The target is a degree of spin polarisation near the Fermi level of 60.62 %, within 3.00 %, among 10 crystals of space group P-3m1. Calculations with PBE in CP2K 2026.2 were done for one candidate at a time.

For each candidate, the known mean atomic mass is shown in the table below.

| candidate | mean atomic mass (u) |
|---|---|
| NaVS2 | 34.5 |
| Sr2ZrVS6 | 51.0 |
| LiVS2 | 30.5 |
| CrPtSe2 | 101.3 |
| CoRh | 80.9 |
| Al3Co2Ni | 42.9 |
| Mn3ZnTe4 | 92.6 |
| LaTiAl2O6 | 33.7 |
| LuScMn2O6 | 42.6 |
| MnTl2CoBr6 | 100.2 |

For crystals of space group P-3m1, earlier results suggest that a higher mean atomic mass usually goes with a lower degree of spin polarisation near the Fermi level. This trend helped to decide which candidate to try next. The calculation for NaVS2, the first candidate, gives 100.00 %. Since the result is too high, I moved to CoRh, whose mean atomic mass is higher at 80.9 u, and this gives 23.18 %. Based on a straight line through the last two results, the mean atomic mass needed is about 58.3 u. The closest remaining candidate is Sr2ZrVS6 (51.0 u), giving 62.70 %. As this falls within the tolerance, this crystal is the one sought, and no further crystals were examined.